### Searching among crystals of space group P4/mmm for a given transverse speed of sound

The aim is to identify, among 9 crystals of space group P4/mmm, one with a transverse speed of sound of 2.1 km/s within 0.1 km/s, and to this end the candidates are calculated one at a time with PBEsol in VASP.

Earlier calculations have already provided the mean nearest-neighbour distance for every candidate, and these values are collected below.

| candidate | mean nearest-neighbour distance (Å) |
|---|---|
| NbCo2Ru | 2.6002 |
| TiIn | 2.9610 |
| TiInN2 | 2.2035 |
| CdPt | 2.8369 |
| TaNbRu6 | 2.7217 |
| HfNbN2 | 2.2166 |
| NaPb3 | 3.3820 |
| Ca6SiSnO2 | 2.5529 |
| NbWSi4 | 2.6344 |

Earlier results for crystals of space group P4/mmm show that those with a larger mean nearest-neighbour distance mostly have a lower transverse speed of sound, and this trend guides the choice of candidates.

Starting with TiInN2, the calculation gives a transverse speed of sound of 3.9 km/s.

The result is too high, so a candidate with a larger mean nearest-neighbour distance is needed, and TaNbRu6, at 2.7217 Å, gives 3.4 km/s.

The result lies above the target, so the next candidate should have a larger mean nearest-neighbour distance. This is TiIn, whose mean nearest-neighbour distance is 2.9610 Å, and it yields 2.9 km/s.

Drawing a straight line through the two most recent results places the target near a mean nearest-neighbour distance of 3.3439 Å, so NaPb3, the closest of those left at 3.3820 Å, is calculated next and yields 1.0 km/s.

Across the four runs carried out, no crystal met the requirement. The guiding rule and the values already obtained indicate that the desired mean nearest-neighbour distance should lie between 2.9610 Å and 3.3820 Å, and because none of the untried candidates falls inside these bounds, the search was brought to an end. The nearest value was found for TiIn, namely 2.9 km/s.